The question addressed here is at which strain along [110] under uniaxial stress the mean nearest-neighbour distance of Si (diamond) equals 2.3749 Å to within 0.0002 Å. Calculations with vdW-DF-cx in SIESTA are used to answer it. The available runs are restricted to the settings -1.5, -0.75, 0, +0.75 and +1.5 %.

At +0.75 %, the first run yields 2.3753 Å. As the current value is too high and stretching a crystal usually moves its atoms apart, the search moves to 0 %. The result there is 2.3748 Å. The value is within the tolerance of the target, so the search stops here, after two runs in total.